# The search for a specified formation energy among crystals that contain zinc

Which of 10 crystals that contain zinc has a formation energy of -0.545 eV/atom, to within 0.060 eV/atom? To answer this, the formation energy is calculated for one candidate at a time, with SevenNet-l3i5 in SevenNet 0.13.0. Earlier calculations give the volume per atom for every candidate, as set out in the following table.

```json
[
  {"candidate": "Mg3ZnF8", "structure": "Imm2", "volume per atom (Å³)": 11.54},
  {"candidate": "Zn2Ni2AsP", "structure": "P4mm", "volume per atom (Å³)": 13.62},
  {"candidate": "MgZn2Au3", "structure": "P-3m1", "volume per atom (Å³)": 16.86},
  {"candidate": "Zn4SiGeO8", "structure": "P3m1", "volume per atom (Å³)": 11.43},
  {"candidate": "ZnPd", "structure": "CsCl type", "volume per atom (Å³)": 14.50},
  {"candidate": "Zn3Al2GaIn3O12", "structure": "Cm", "volume per atom (Å³)": 11.81},
  {"candidate": "Zn2GaInO5", "structure": "P6_3/mmc", "volume per atom (Å³)": 12.25},
  {"candidate": "Zr2ZnInNi", "structure": "Cmmm", "volume per atom (Å³)": 18.46},
  {"candidate": "Mg2ZnGeO4", "structure": "R3m", "volume per atom (Å³)": 10.62},
  {"candidate": "Zn2CdO3", "structure": "P3m1", "volume per atom (Å³)": 13.84}
]
```

Since earlier results for crystals that contain zinc show the formation energy mostly to be higher when the volume per atom is larger, the candidates are chosen with this in mind. We start with Zn2GaInO5. Its formation energy is -1.601 eV/atom. Since the value falls short of the target, the next candidate should have a larger volume per atom. This is Zn2CdO3, at 13.84 Å³, which yields -1.248 eV/atom. Assuming a straight line through the last two results gives an estimated volume per atom of 17.01 Å³. Of the candidates still open, MgZn2Au3, with 16.86 Å³, is closest. It gives -0.361 eV/atom. That is too high, so the next candidate is a crystal with a smaller volume per atom: ZnPd, whose volume per atom is 14.50 Å³. It gives -0.559 eV/atom. This crystal is therefore the one we were looking for, and no further candidates need checking.